For TiCoF6 (P4/mmm), the biaxial strain in the (001) plane is varied until the volume per atom reaches 14.227 Å³ within 0.040 Å³, with each run calculated by r2SCAN+rVV10 in the unnamed plane-wave code. At settings other than -1.6, -0.8, 0, +0.8 and +1.6 %, no runs could be done.

The first run, at +1.6 %, gives 14.864 Å³. Up to this point the value was too high. It is known that stretching a crystal usually gives it more volume, so the search moved to +0.8 % and obtained 14.651 Å³. A linear estimate based on the last two runs points to about −0.79 %. We therefore run at −0.8 %, the closest available setting, and obtain 14.233 Å³. The target is reached at −0.8 %, where the value is 14.233 Å³. The search took three runs.